# The strain along [100] under uniaxial stress that gives ThZrTiO6 (Cm) a chosen transverse strain

At which strain along [100] under uniaxial stress does the transverse strain of ThZrTiO6 (Cm) come to -0.296 %, within 0.060 %? Calculations with MACE-MPA-0 in MACE 0.3.16 answer this. Only the settings -1.6, -0.8, +0.8 and +1.6 % are available for this search.

At +1.6 %, the first calculation gives -0.556 %.

The current value is too low. It is known that a crystal that is stretched in one direction usually shrinks across it. This points the search to -0.8 %, and the run there gives 0.299 %.

A linear estimate from the last two runs puts the target near +0.87 %. The run at +0.8 %, the closest setting available, gives -0.278 %.

With this result inside the tolerance, the search concludes after three runs.